## Exercise: setting the minimum direct gap of SiGe2 (C2/c) by changing the thickness of a hydrogen-capped film with (001) faces

At which thickness of a hydrogen-capped film with (001) faces does the minimum direct gap of SiGe2 (C2/c) reach 1.43 eV, within 0.02 eV? We answer this with r2SCAN calculations in VASP. The settings you can choose from are 6.5, 9.7, 12.9 and 16.2 Å, and nothing in between can be run.

We start at 12.9 Å and get 1.12 eV.

The value lies below the target, and one run alone does not show the direction. So we also calculate at 6.5 Å and get 1.44 eV. That is close enough to the target of 1.43 eV, and we stop after two runs.